The task is to find, among 15 films that contain aluminium, a crystal whose ionisation energy is 7.53 eV within 0.08 eV. Calculations with PBE in GPAW 26.7.0 treat one candidate after another. Each crystal structure had been relaxed with PBEsol beforehand.

The table lists the band gap of every candidate, taken from earlier calculations.

| candidate | crystal structure | film | band gap (eV) |
|---|---|---|---|
| Al2InAs3(11-20) | P3m1 | 8.2 Å | 1.14 |
| Al2CO(11-20) | R3m | 6.5 Å | 0.37 |
| Al4GaP5(100) | I-4 | 8.6 Å | 0.69 |
| ScAlTeC(11-20) | R3m | 15.2 Å | 0.50 |
| AlGaInP3(010) | Cm | 5.9 Å | 0.57 |
| Al2Ga2P2NCl3(100) | – | 10 Å, N at the surface | 2.20 |
| TaAlO4(010) | Pbcn | 5.6 Å | 4.35 |
| AlGaBi2(11-20) | P3m1 | 11.2 Å | 0.46 |
| Al3Sb2As(11-20) | P3m1 | 4.2 Å | 1.60 |
| AlIn2Sb2As(11-20) | P3m1 | 8.9 Å | 0.89 |
| Al2GaP3(010) | Imm2 | 17.4 Å | 1.16 |
| AlIn2As3(11-20) | P3m1 | 8.4 Å | 1.19 |
| Al2PN(11-20) | R3m | 6.9 Å | 1.38 |
| AlGaAsN(11-20) | P3m1 | 5.3 Å | 0.54 |
| Al3In3SbAs3P2(10-10) | P31m | 12.4 Å | 1.16 |

Previous work on films that contain aluminium shows that their band gaps and ionisation energies mostly increase together, which guides the selection.

1. We begin with Al3In3SbAs3P2(10-10). Its ionisation energy comes out as 4.97 eV.
2. The result is below the target. We turn to Al2Ga2P2NCl3(100), whose band gap is larger at 2.20 eV, and obtain 6.50 eV.
3. This is too low, so a crystal with a larger band gap is next: TaAlO4(010), with 4.35 eV. It gives 7.54 eV.

That settles the search: this crystal is the one wanted.